Take 12 crystals that contain nitrogen. We look for a formation energy of −1.65 eV/atom, with a tolerance of 0.05 eV/atom. We calculate one crystal after another with PET-OMat-S in UPET 0.3.1. First, the known values. Earlier calculations give each candidate's mean nearest-neighbour distance, as listed here.

\begin{tabular}{lrr}
\hline
candidate & structure & mean nearest-neighbour distance (Å) \\
\hline
Hf4Nb2C3N3 & Pm & 2.236 \\
Hf3Nb2C2N3 & Imm2 & 2.256 \\
Si2GeN4 & Cc & 1.762 \\
AlGa2SbN4 & P-4m2 & 1.994 \\
Zr2CN & P4/mmm & 2.325 \\
HfTaAlN3 & P3m1 & 2.133 \\
CrMoN2 & R-3m & 2.081 \\
Zr4CN3 & I4/mmm & 2.301 \\
Si3Ge3N8 & P-6 & 1.775 \\
TiMoCN & P4/mmm & 2.138 \\
ZrHf3Al4N8 & P-3m1 & 2.140 \\
Cu4BN2Cl & P4/mmm & 1.884 \\
\hline
\end{tabular}

Among crystals that contain nitrogen, earlier results link the two properties. A larger mean nearest-neighbour distance mostly comes with a lower formation energy. That guides the next choice. First up is ZrHf3Al4N8, which gives −1.21 eV/atom. The value is above the target. Next comes a crystal with a larger mean nearest-neighbour distance: Zr4CN3, at 2.301 Å. Its result is −1.63 eV/atom. This meets −1.65 eV/atom within the tolerance. So the search has found its crystal.